### Adjusting biaxial strain in the (010) plane in YSc3InN5 (Cm) until the mean nearest-neighbour distance matches the target

Goal: a mean nearest-neighbour distance of 2.196 Å for YSc3InN5 (Cm), within 0.002 Å, by tuning the biaxial strain in the (010) plane. Calculations: PET-OMAD-S+D3(BJ) in UPET 0.3.1. The settings open to me are -1, 0, +1 and +2 %, and nothing else.

At 0 % the result is 2.208 Å. The current value is too high, and stretching a crystal usually moves its atoms apart. That points me to -1 %, which came out at 2.196 Å. Close enough to 2.196 Å. Search done.